## Hg3Te2Se (I-4m2): finding the pressure that gives a chosen mean nearest-neighbour distance

We seek the pressure at which the mean nearest-neighbour distance of Hg3Te2Se (I-4m2) comes to 2.6564 Å, within 0.0050 Å. Each run is a calculation with PBEsol in Quantum ESPRESSO. Runs are possible at 0, 2, 4 and 6 GPa and at no other setting.

Starting at 0 GPa, we obtain 2.7522 Å. The current value is too high. Since pressure usually brings the atoms closer together, the setting should move accordingly. The next run uses 2 GPa. Its value is 2.7152 Å. By a linear estimate, the target lies at about 5.2 GPa. The closest setting we can use is 6 GPa, which gives 2.6587 Å. This meets the target of 2.6564 Å within the tolerance. The search stops after three runs.